Runs with r2SCAN in VASP determine at which strain along [010] under uniaxial stress the band gap of Cd8Te5Se3 (Pm) equals 0.630 eV, within 0.008 eV. Only the settings -3.6, -2.4, -1.2 and 0 % are available for runs.

We start at 0 % and obtain 0.738 eV. The first run uses a setting at the end of the available range and gives a value that is too high. Only settings on one side remain, so the next run uses -1.2 %, which gives 0.689 eV. A straight line through the last two runs reaches the target at about -2.6 %. The nearest available setting is -2.4 %, which gives 0.633 eV. The target of 0.630 eV is met within the tolerance, so no further run is needed.